## Screening of crystals of the CsCl type for maximum zone-centre phonon frequency without LO shift

Calculations with LDA in Quantum ESPRESSO 7.5 are used to search 13 crystals of the CsCl type for a maximum zone-centre phonon frequency without LO shift of 145 cm⁻¹, within 9 cm⁻¹. One candidate is calculated at a time. Values of the mean nearest-neighbour distance from earlier calculations are available for all candidates and are tabulated below.

| candidate | mean nearest-neighbour distance (Å) |
|---|---|
| TiRu | 2.6168 |
| TiCo | 2.5114 |
| ZnAg | 2.6597 |
| RbBr | 3.4333 |
| AlRu | 2.5587 |
| FePd | 2.5683 |
| LaCd | 3.3047 |
| CaTl | 3.2496 |
| AlIr | 2.5727 |
| ScAu | 2.8739 |
| CoGe | 2.4690 |
| CoSi | 2.3613 |
| FeSi | 2.3459 |

Earlier results for crystals of the CsCl type show that those with a larger mean nearest-neighbour distance mostly have a lower maximum zone-centre phonon frequency without LO shift. This guides the choice of the next candidate. Starting with TiRu, the calculation yields a maximum zone-centre phonon frequency without LO shift of 233 cm⁻¹. To lower the result, the next crystal has a larger mean nearest-neighbour distance: CaTl, at 3.2496 Å. Its calculation gives 140 cm⁻¹. This crystal meets the target of 145 cm⁻¹ within the tolerance and is the one sought.